This section records a search among 13 crystals of four elements for one with a formation energy of -1.1336 eV/atom, within 0.0900 eV/atom. Each candidate was calculated in turn with PBE in CP2K.

I start from the volumes per atom obtained in earlier calculations, which the table below gives for each candidate.

```
candidate   structure  volume per atom (Å³)
Zn8TeSe3S4       P3m1                  22.7
Al8CoNiIr2       C222                  15.3
Li2TaNbO6        P4/m                  11.5
BaSrZr2Te6      P-6m2                  35.0
Y2ScAlN4        P-42m                  15.3
Zn3Hg5SeS7       P3m1                  24.9
Sr2TaGaO6       Fm-3m                  12.7
CdW6PbSe6         P-6                  23.1
PbBiSbO6         P312                  16.3
Zr2Ge2SeO        P4mm                  17.6
Zr2NbCN2         I4mm                  11.9
TiNiSiGe           Pm                  14.6
Ca2SnPbO6        I4/m                  14.1
```

For crystals of four elements, earlier results indicate that a larger volume per atom mostly goes with a higher formation energy, and I chose the candidates with this in mind.

A first run for Li2TaNbO6 gives -2.5866 eV/atom. Too low, so I looked for a larger volume per atom and took CdW6PbSe6 (23.1 Å³). The result is -0.1652 eV/atom. The linear estimate from the last two results is a volume per atom of about 18.5 Å³. Among the remaining crystals, Zr2Ge2SeO with 17.6 Å³ is nearest, and its result is -1.1587 eV/atom. This crystal is the one I was looking for.